Locating the strain along [11-20] under uniaxial stress at which NbN (NiAs type) attains a prescribed volume per atom

Calculations with optPBE-vdW in VASP are used to determine the strain along [11-20] under uniaxial stress at which NbN (NiAs type) attains a volume per atom of 10.83 Å³, to within 0.01 Å³. At our disposal are runs at the settings -1.5, 0, +1.5 and +3 % and at no others, and it is within this set that the answer has to be found.

The search opens with a run at +1.5 %, which gives 10.91 Å³.

It is known that stretching a crystal usually gives it more volume. With the current value too high, this fixes the side on which the search must continue, and the run with -1.5 % returned 10.75 Å³.

Drawing a straight line through the last two points, one expects the target near 0.0 %. The run at 0 %, the nearest setting to this, yields 10.83 Å³.

The result falls within the tolerance of the target, and the search is complete after three runs.